Pressure required for a given minimum optical phonon frequency of NbP (I4_1md)

The aim is to find the pressure at which NbP (I4_1md) has a minimum optical phonon frequency of 184 cm⁻¹, within 1 cm⁻¹. The minimum optical phonon frequency is calculated with PBEsol in VASP 6.6.1. Only the settings 0, 2.5, 5 and 7.5 GPa are accessible to the calculations.

A first calculation at 0 GPa gives 181 cm⁻¹.

Because the starting setting lies at the edge of the range and its result is too low, the remaining settings all lie on one side. Of these, 5 GPa is run next and yields 188 cm⁻¹.

The last two runs define a straight line that meets the target at about 2.1 GPa. At 2.5 GPa, the nearest setting available, the result is 184 cm⁻¹.

This meets the target of 184 cm⁻¹ within the tolerance, and the search is complete after three runs.

The table below lists all runs described above in the order in which they were carried out.

```
pressure (GPa)  min. optical phonon at Γ (cm⁻¹)
0                                           181
5                                           188
2.5                                         184
```